Calculations with PBE in the unnamed code are used to find the biaxial strain in the (110) plane at which the density of GaSb (zinc blende) is 5.187 g/cm³, within 0.009 g/cm³. Only the settings -0.75, 0, +0.75 and +1.5 % are accessible to the calculations.

The first run, at 0 %, gives 5.300 g/cm³.

The current value is too high. It is known that stretching a crystal usually lowers its density. The search therefore moves to +1.5 %, which yields 5.184 g/cm³.

The result is within the tolerance, so the search is complete after two runs.

From interpolation between the calculated points, a value of exactly 5.187 g/cm³ corresponds to about +1.461 %.